### Matching a set effective electron mass among crystals of space group Pmm2

Target: an effective electron mass of 0.84 mₑ, within 0.03 mₑ, among 9 crystals of space group Pmm2. Candidates are run one by one with r2SCAN+rVV10 in VASP. Structures were relaxed beforehand with PBE. The table lists the band gap of every candidate, taken from earlier calculations.

| candidate | band gap (eV) |
|---|---|
| KHf2BiO6 | 3.60 |
| Mg3CdTe3S | 1.87 |
| Zn3CdTe3S | 0.93 |
| CdPb3Te3S | 0.57 |
| AlGaInN3 | 1.38 |
| KSn2BiO6 | 1.60 |
| Ba3ZrTi2O9 | 2.50 |
| CdHgPCl | 1.17 |
| BaSrZr2O6 | 3.71 |

Earlier results show a pattern for crystals of space group Pmm2. Those with a larger band gap mostly also have a larger effective electron mass, which guides the next pick. First: Mg3CdTe3S, with an effective electron mass of 0.21 mₑ. Too low, so next is KHf2BiO6, with its larger band gap (3.60 eV). It comes out at 1.21 mₑ. Too high, so next is Ba3ZrTi2O9, with its smaller band gap (2.50 eV). It comes out at 0.83 mₑ. This is the crystal the search was for, and no further candidate is checked.